# Finding the biaxial strain in the (001) plane that gives NbGe2 (I4/mmm) a chosen volume per atom

For NbGe2 (I4/mmm), which biaxial strain in the (001) plane gives a volume per atom of 15.72 Å³, to within 0.04 Å³? Calculations with HSE06, run in the unnamed plane-wave code, will tell us. Calculations can only be run at the following settings: -1.5, -0.75, 0, +0.75 and +1.5 %.

Starting at -0.75 %, we obtain 15.89 Å³. The current value is too high, and stretching a crystal usually gives it more volume. This points towards -1.5 %, where the result is 15.72 Å³. This is within the tolerance, so the search stops here.